Screening crystals of space group F-43m that contain tin for a chosen degree of spin polarisation near the Fermi level

We search 8 crystals of space group F-43m that contain tin for one with a degree of spin polarisation near the Fermi level of 58.18 %, within 2.00 %. Each candidate is calculated separately with PBE in FLEUR MaX-R8.1. We already have the mean atomic mass for each crystal, listed below.

| candidate | mean atomic mass (u) |
|---|---|
| MnAlPtSn | 98.93 |
| MnAlNiSn | 64.83 |
| MnAlCoSn | 64.89 |
| CoNi2Sn | 73.76 |
| MnInNiSn | 86.79 |
| MnGaNiSn | 75.52 |
| CoCuAgSn | 87.26 |
| MnNiGeSn | 76.24 |

For crystals of space group F-43m that contain tin, those with a higher mean atomic mass mostly have a lower degree of spin polarisation near the Fermi level. We use this to choose the next candidate. We calculate MnAlCoSn first and get 49.19 %. Since the result is too low, the next candidate has a lower mean atomic mass: MnAlNiSn, at 64.83 u, giving 57.37 %. This crystal fits, and the search is done after two runs.